## Screening crystals that contain selenium for volume per atom

Calculations with PBE in GPAW 26.7.0, carried out for one candidate at a time, are used to find which of 13 crystals that contain selenium has a volume per atom of 18.82 Å³ within 0.70 Å³. The candidates and their previously known mean atomic mass are as follows.

```
candidate          mean atomic mass (u)
Pb2SeS (Cm)                      131.36
SiPb2Se4 (P2_1/c)                108.34
Zn4TeSeO2 (P-42m)                 62.51
Zn2TeSe (Pmc2_1)                  84.33
Zn4TeSeS2 (P3m1)                  66.53
CdSnTeSe (P3m1)                  109.42
CsNi2Se2 (I4/mmm)                 81.65
Ni3Se2 (R32)                      66.80
TlBiSeS (C2/m)                   131.10
Pb6Te3Se2S (C2)                  151.33
MgHfZnSe4 (C2/m)                  83.44
AlMo4Se8 (F-43m)                  80.20
Cs2Se (P2_1/c)                   114.93
```

In earlier work on crystals that contain selenium, crystals with a higher mean atomic mass were mostly found to have a larger volume per atom. The search uses this tendency to select candidates.

1. Pb2SeS is taken first and gives 29.67 Å³.
2. This is too high, so a crystal with a lower mean atomic mass is taken next: MgHfZnSe4, whose mean atomic mass is 83.44 u. It gives 24.19 Å³.
3. As the result exceeds the target, the next candidate has a lower mean atomic mass. This is Zn4TeSeO2, at 62.51 u, which gives 18.37 Å³.

This crystal is therefore the one sought, and the search ends.